## Tuning the maximum gap near the Fermi level of SrCd2AsP (P4mm) by share of Cd replaced by Ag

The task is to find the share of Cd replaced by Ag at which the maximum gap near the Fermi level of SrCd2AsP (P4mm) reaches 0.683 eV, within 0.009 eV. This is determined by calculations with PBE in CP2K. Structures were taken from a prior relaxation with PBEsol. Only the settings 0, 8.33, 12.5 and 25 % can be run.

The first run, at 0 %, gives 0.766 eV.

The first run used a setting at one end of the range, and its result was too high. Only settings on one side of it remain, so 12.5 % is run next. It gives 0.687 eV.

The result is within the tolerance, so no further runs are needed. Total: two runs.